A hunt through crystals that contain phosphorus for a target shear modulus

We are looking for a crystal with a shear modulus of 37.83 GPa, within 0.70 GPa, among 12 crystals that contain phosphorus. The shear modulus of each candidate is calculated with MACE-MPA-0+D3(BJ) in MACE 0.3.16, one by one. We can start from earlier results, which give the following values of formation energy for the candidates.

```
candidate      structure  formation energy (eV/atom)
Al3As2P             Imm2                       -0.48
In8As5P3              P2                       -0.18
Ga5SbAs2P2           R3m                       -0.28
Al6Sb4AsP           C222                       -0.18
AlGa2In3As3P3       P31c                       -0.24
In3SbP2               Cc                       -0.12
In4SbAs2P           P3m1                       -0.13
Hg2GeSnP4            I-4                        0.05
P8TeSe11              P1                        0.03
Ga4Sb2AsP             Pm                       -0.22
Ca3Ag3AsP2           P-6                       -0.81
Ga5InAs3P3            Pm                       -0.33
```

Previous results give us a rule of thumb for crystals that contain phosphorus. When their formation energy is higher, their shear modulus is mostly lower, and this guides the choice. The search begins with P8TeSe11, giving 10.28 GPa. The value lies below the target. A crystal with a lower formation energy should help, so Ca3Ag3AsP2 (-0.81 eV/atom) is next, giving 43.09 GPa. The value lies above the target. A crystal with a higher formation energy should help, so Al3As2P (-0.48 eV/atom) is next, giving 38.04 GPa. This crystal fits the target of 37.83 GPa, and the search ends here.